Finding the biaxial strain in the (001) plane that gives SiSn3O8 (Immm) a chosen band gap

At which biaxial strain in the (001) plane does the band gap of SiSn3O8 (Immm) reach 1.262 eV, within 0.020 eV? Calculations with PBEsol in VASP answer this. We are restricted to the settings 0, +0.75, +1.5 and +2.25 %, since these are the only ones for which calculations can be run.

Starting at 0 %, we find 1.390 eV. The first run used a setting at one end of the available range, and its value came out too high. Only the settings on one side of it therefore remain, and the next is +0.75 %, which gives 1.255 eV. The target of 1.262 eV is thus met within the tolerance, and the search ends. An interpolation between the runs places the exact value of 1.262 eV at about +0.711 %.